### Setting the mean nearest-neighbour distance of HfTiS4 (P-3m1) through control of biaxial strain in the (0001) plane

Calculations with PET-OMat-S+D3(BJ) in UPET serve to establish the biaxial strain in the (0001) plane at which HfTiS4 (P-3m1) attains a mean nearest-neighbour distance of 2.493 Å, within 0.001 Å. The available runs are restricted to the settings -2, -1, 0, +1 and +2 %.

The initial run is made at 0 % and gives 2.479 Å. It is known that stretching a crystal usually moves its atoms apart. With the present value too low, the appropriate next setting is +2 %, and it gives 2.493 Å. With this result the target of 2.493 Å is met within the tolerance, and the search ends.